## Tuning the lattice parameter a of MgNiSb (half-Heusler) by share of Ni replaced by Ag

The lattice parameter a of MgNiSb (half-Heusler) is to be brought to 6.00 Å, within 0.02 Å, by choosing the share of Ni replaced by Ag. The calculations use VASP with PBEsol. Calculations can be done at 0, 25, 75 and 100 % and at no other setting.

A first calculation at 75 % yields 6.35 Å. The value is too high. Since a single run does not show the direction, a second one follows at 25 % and gives 6.12 Å. The last change went the right way without reaching the target. Continuing to 0 % gives 6.01 Å. With this value the target of 6.00 Å is met, and no further run is needed.